I looked for the biaxial strain in the (010) plane that gives ZrHf2TiO8 (Cm) a minimum direct gap of 3.135 eV, allowing 0.005 eV either way. The calculations use PBEsol in VASP. The available runs cover -3, -2, -1 and 0 % and nothing in between.

I start at -2 % and get 3.168 eV. The result lies above the target. I do not yet know which way to go, so I try 0 %, which gives 3.103 eV. By a linear estimate from the last two runs, the target lies near -1.0 %. I run the closest available setting, -1 %, and get 3.137 eV. That is close enough, so no further runs were needed.